Finding the strain along [010] under uniaxial stress at which AlGa3Sb4 (Amm2) reaches a wanted uniaxial stress

Using UPET with PET-MAD-S 1.6, we search for the strain along [010] under uniaxial stress at which the uniaxial stress of AlGa3Sb4 (Amm2) equals −0.692 GPa, allowing 0.200 GPa. Runs can be performed at -2, -1, +1 and +2 %, but not at any intermediate setting.

A first run at −2 % gives −1.513 GPa.

The value we have is too low, and more stretching needs more tensile stress. This places the next run at +1 %, which returns 0.754 GPa.

The last two runs suggest, on a straight line, a setting of about −0.9 %. We use −1 % and get −0.728 GPa.

That result meets the target of −0.692 GPa within the tolerance, and we stop after three runs.